**Biaxial strain in the (010) plane as a control on the density of ZrTi3O8 (C222)**

The task was to find the biaxial strain in the (010) plane that brought the density of ZrTi3O8 (C222) to 3.958 g/cm³, within 0.006 g/cm³. Calculations were done with PBE in VASP. Only the settings -1.5, 0, +1.5 and +3 % were accessible to the calculations.

At 0 %, the first result was 4.042 g/cm³. So far the value had been too high. As stretching a crystal usually lowers its density, the search continued at +1.5 %, where the result was 4.005 g/cm³. A straight line through the last two runs reached the target at about +3.4 %. The nearest available setting was +3 %, which gave 3.960 g/cm³. This was within the tolerance, and the search ended after three runs.